We searched for the thickness of a film with (110) faces that brought the ionisation energy of HgTe (zinc blende) to 5.067 eV, within 0.003 eV, using SCAN calculations performed with VASP. All crystal structures had been relaxed with PBE before these calculations. The grid of settings comprised 4.7, 7.1, 9.4 and 11.8 Å only.

At 9.4 Å, the initial calculation yielded 5.059 eV. The result fell short of the target. With only one point available, the direction of change was unknown, and a further run at 4.7 Å gave 5.162 eV. With the target between the values obtained at 4.7 Å and 9.4 Å, a run at the intermediate setting 7.1 Å was performed, yielding 5.067 eV. The value was within the tolerance, and the search was complete after three runs.